### Adjusting biaxial strain in the (010) plane to bring NbW3Te4S4 (Pm) to a target volume per atom

Aim of these runs: find the biaxial strain in the (010) plane at which the volume per atom of NbW3Te4S4 (Pm) comes to 22.15 Å³ within 0.08 Å³. Method: PBE+D3(BJ), program: the unnamed code. Runs are possible at -2.4, -1.2, 0, +1.2 and +2.4 % only, so I have to work with those points.

I start at +2.4 %, which gives 22.37 Å³. Stretching a crystal usually gives it more volume. With the current value too high, that points me to 0 %, and the run there gives 21.63 Å³. Drawing a straight line through the last two results, I expect the target near +1.7 %. I run the closest setting, +1.2 %, and get 21.97 Å³. Between +1.2 % and +2.4 % there is no further setting to try. Their results bracket 22.15 Å³, but neither falls within the tolerance. I note +1.2 % as the closest, with 21.97 Å³, and a linear estimate of about +1.7 % for where 22.15 Å³ would be reached.